# Selection from crystals that contain silver for a given longitudinal speed of sound

Search among 14 crystals that contain silver for a longitudinal speed of sound of 3.37 km/s within 0.06 km/s, calculating one candidate at a time with PET-MAD-S 1.6 in UPET.

Candidates and their known mean atomic mass:

```
candidate       structure  mean atomic mass (u)
YScAg2S4             Cmm2                 59.73
AlCu2Ag              Imm2                 65.49
CuAg2Sn              P3m1                 99.50
LaGa3Ag             I-4m2                 91.19
Na3Sc3Ag6As4P2       P321                 67.37
CuAg2AsSe4           Aem2                 83.76
TiAg4S4             I-42m                 67.51
CuAg2Sn             P-6m2                 99.50
Al2CuAgTe4           Ama2                 91.97
Ca2AgSb           Heusler                 77.45
Cu2AgPSe4           I-42m                 72.73
NaAgICl            P4/mmm                 73.30
Li3AgPd2H4           Amm2                 34.56
ZnAgPt2              Pmmm                140.85
```

Among crystals that contain silver, a higher mean atomic mass has mostly gone with a lower longitudinal speed of sound in earlier results. The choice follows this.

Ca2AgSb first: 3.82 km/s. To bring the result down, CuAg2Sn (P3m1) was tried, having a higher mean atomic mass of 99.50 u. It gives 3.39 km/s. It is within tolerance, so this is the crystal sought.